Adjusting pressure to obtain a given lattice parameter a for Cu2AgSn (R-3m)

Using VASP 6.6.1 with PBEsol, I determine at which pressure the lattice parameter a of Cu2AgSn (R-3m) is 4.4449 Å, to within 0.0030 Å. The set of settings I can compute is fixed to 0, 1.5, 3 and 4.5 GPa, and no other setting can be checked.

I start at 3 GPa. The result is 4.4094 Å. So far the value is too low. It is known that pressure usually shortens the lattice parameters. I therefore choose 1.5 GPa as the next setting and obtain 4.4261 Å. A straight line through the last two runs reaches the target at about −0.2 GPa. The nearest available setting is 0 GPa, which gives 4.4446 Å. The result lies within the tolerance. I end the search after three runs.